This section identifies which of 10 crystals that contain indium has a maximum zone-centre phonon frequency without LO shift of 588.21 cm⁻¹, within 10.00 cm⁻¹. We calculated candidates one by one with PBE in the unnamed code. The candidates and their volume per atom, taken from earlier calculations, are given below.

```
candidate	structure	volume per atom (Å³)
LaGaIn2O6	R3	13.1
In3Ni2	P-3m1	18.3
Mg3InB	Pm-3m	20.1
Ga2In3N5	R3m	14.3
In6AsP5	C222	26.9
ScAlIn2N4	P2/m	11.5
InCuO2	R-3m	14.2
In2SbP	P-4m2	31.2
Ga3InP4	Amm2	22.2
InF3	R-3c	16.4
```

We guided the choice by a trend seen in earlier results for crystals that contain indium. Those with a larger volume per atom mostly show a lower maximum zone-centre phonon frequency without LO shift.

1. In6AsP5 was calculated first. It gives 314.90 cm⁻¹.
2. The value is too low. The next candidate, In3Ni2, has a smaller volume per atom of 18.3 Å³ and gives 196.29 cm⁻¹.
3. For In3Ni2, the value went the wrong way. The volume per atom alone does not decide the result. To raise the result, we chose ScAlIn2N4, whose volume per atom is smaller (11.5 Å³). This gives 616.49 cm⁻¹.
4. A straight line through the last two results points to a volume per atom near 12.0 Å³. The nearest candidate left is LaGaIn2O6 (13.1 Å³), and it gives 590.50 cm⁻¹.

It is therefore the crystal we were looking for. The search took four runs.